For SrCaPCl (P4/mmm), we look for the thickness of a film with (110) faces that brings the minimum direct gap to 0.567 eV, to within 0.030 eV, using PBEsol calculations in Quantum ESPRESSO 7.5. The available settings are limited to 6.1, 9.1, 12.1 and 15.2 Å.

The first run, at 6.1 Å, gives 1.028 eV.

Run one used an extreme setting, and its value was too high. That leaves settings on one side only, and 9.1 Å comes next, giving 0.679 eV.

The last step went the right way but not far enough, so the next run goes further, to 15.2 Å. It gives 0.476 eV.

Since the target falls between the results at 9.1 Å and 15.2 Å, we try 12.1 Å, which lies in between. The result is 0.576 eV.

Close enough to 0.567 eV, so no further runs are needed.

Below is a summary of all runs, in the same order in which they were carried out.

| thickness (Å) | minimum direct gap (eV) |
|---|---|
| 6.1 | 1.028 |
| 9.1 | 0.679 |
| 15.2 | 0.476 |
| 12.1 | 0.576 |